We look for a crystal among 8 films with (111) faces that contain nickel whose maximum atomic spin moment is 3.083 μB, to within 0.100 μB. Each candidate is calculated in turn with r2SCAN, using the unnamed code. Before these calculations, all structures were relaxed with PBEsol.

The table below gives the density of states near the Fermi level of the candidates, as obtained in earlier calculations.

```
candidate       crystal structure                    film  DOS within 0.2 eV of the Fermi level (states/eV per atom)
Fe2Co3Ni3(111)                  –  8 Å, Co at the surface                                                       0.66
Ni3Cu(111)             Cu3Au type                   8.1 Å                                                       1.02
Fe2Ni3Pt3(111)                  –  8 Å, Pt at the surface                                                       0.55
FeNi3(111)             Cu3Au type                   8.1 Å                                                       0.54
Ni6CuAg(111)                    –  8 Å, Ag at the surface                                                       1.00
Fe6NiPt(111)                    –  8 Å, Ni at the surface                                                       1.09
Ni6CuPt(111)                    –  8 Å, Pt at the surface                                                       0.95
CoNi6Cu(111)                    –  8 Å, Co at the surface                                                       0.92
```

For films with (111) faces that contain nickel, previous results indicate that the maximum atomic spin moment is mostly smaller where the density of states near the Fermi level is higher. This trend is used to choose candidates.

Starting with Ni3Cu(111), we obtain a maximum atomic spin moment of 0.704 μB.

That is below the target, so we choose Fe2Ni3Pt3(111), whose density of states near the Fermi level of 0.55 states/eV per atom is lower. It gives 3.201 μB.

That is above the target, so we choose Fe2Co3Ni3(111), whose density of states near the Fermi level of 0.66 states/eV per atom is higher. It gives 3.064 μB.

This crystal is the one sought, and the search ends with three runs in total.